### Searching among crystals of space group C2/m for a crystal with a chosen formation energy

Which of 8 crystals of space group C2/m has a formation energy of -1.8727 eV/atom, to within 0.0600 eV/atom? The formation energy is calculated for one candidate after another with PBEsol in VASP.

Each candidate's mean nearest-neighbour distance, taken from earlier calculations, appears in the following table.

| candidate | mean nearest-neighbour distance (Å) |
|---|---|
| MnFeCo2 | 2.41 |
| Mg6Si2SO | 2.28 |
| BaHgPb | 3.17 |
| Ti2SiGe | 2.59 |
| Mg2Sb2O7 | 1.93 |
| Zr2HfTiO8 | 2.01 |
| Hf3SiGe2N8 | 1.99 |
| AuPd3Sn4 | 2.72 |

Earlier results for crystals of space group C2/m show that those with a larger mean nearest-neighbour distance mostly have a higher formation energy. This guides the choice among the candidates.

The search begins with MnFeCo2, which gives 0.0921 eV/atom. Since the result is above the target, Mg2Sb2O7 is chosen next for its smaller mean nearest-neighbour distance of 1.93 Å. Its result is -1.8904 eV/atom. That matches -1.8727 eV/atom closely enough, so the search stops after two runs.